A crystal with a minimum direct gap of 4.07 eV, within 0.20 eV, was searched for among 10 crystals of space group Pm. To this end, the minimum direct gap was computed with GPAW, using HSE06@PBE, for one candidate at a time. Prior to these calculations, all structures were relaxed at the PBE level. Values of the mean atomic mass, available for all candidates beforehand, are collected below.

```
candidate    mean atomic mass (u)
CaZnCd2O4                   49.28
Hf3Ge3N8                    61.82
AlIn5P6                     65.58
Al3BN4                      18.47
Zn2Pb4Te5Se                139.71
GaIn2BN4                    45.78
YAl3N4                      28.23
HfSiGeN4                    47.89
Si2Ge3PbN8                  42.38
Si5GeN8                     23.22
```

Among crystals of space group Pm, a higher mean atomic mass has been found in earlier results to go mostly with a smaller minimum direct gap, and the selection was guided accordingly.

The search was started with CaZnCd2O4, giving 2.01 eV.

The result lay below the target. Accordingly, a candidate with a lower mean atomic mass was selected, namely Al3BN4 (18.47 u), which gave 5.52 eV.

A straight line through the last two results put the target at a mean atomic mass of about 31.20 u. Of the candidates left, YAl3N4 came nearest, at 28.23 u, and gave 4.14 eV.

Since this result lies within the tolerance, the search was concluded with this crystal.